The biaxial strain in the (0001) plane at which the in-plane stress of MoN (P6_3mc) equals 10.1 GPa within 1.0 GPa is sought. Calculations are carried out with PET-OMAD-S in UPET 0.3.1. Runs are possible at the following settings only: -2, -1, +1 and +2 %.

Starting at -1 %, the first result is -5.5 GPa. So far the result is too low. It is known that more stretching needs more tensile stress. The search is therefore moved to +2 %, and 9.8 GPa is obtained. This result is accepted as within the tolerance, and the search is concluded.